Finding a crystal with the required minimum direct gap among crystals of space group P-3m1

We seek, among 10 crystals of space group P-3m1, one with a minimum direct gap of 4.1 eV (tolerance 0.1 eV). Candidates are calculated one by one with LDA in FLEUR. The crystal structures had previously been relaxed with r2SCAN+D3(BJ). The mean atomic mass, already known for each candidate, is listed below.

\begin{tabular}{lr}
\hline
candidate & mean atomic mass (u) \\
\hline
WMoS4 & 68.0 \\
BeSe & 44.0 \\
ZrHfS4 & 66.3 \\
Ga2TeSe & 86.5 \\
ZrHf4Se10 & 106.3 \\
GeSn3Se8 & 88.4 \\
Al2TeSe & 65.1 \\
ZrHf3S8 & 73.6 \\
HfTiS4 & 59.1 \\
Bi2Sb4Te9 & 136.9 \\
\hline
\end{tabular}

Earlier results suggest that, for crystals of space group P-3m1, a higher mean atomic mass usually comes with a smaller minimum direct gap, so we choose accordingly.

1. The first candidate is Bi2Sb4Te9. Its minimum direct gap comes out at 0.2 eV.
2. Too low, so BeSe is tried next, with its lower mean atomic mass of 44.0 u. Result: 4.1 eV.

That is close enough to the target, so this crystal is the answer.